To locate the pressure at which CdCoB2 (Amm2) attains a lattice parameter c of 10.4582 Å within 0.0100 Å, we performed PBEsol calculations in VASP at several settings. Within the present set of calculations, the setting can take only the values 0, 2.5, 5 and 7.5 GPa, and values in between are not accessible.

Starting at 0 GPa, we obtain 10.6595 Å. As the current result is too high and pressure usually shortens the lattice parameters, the search continues on the side this indicates, with 5 GPa. That run gives 10.4632 Å. At 5 GPa the result of 10.4632 Å satisfies the target of 10.4582 Å, and no further runs are needed. In total, two runs were made.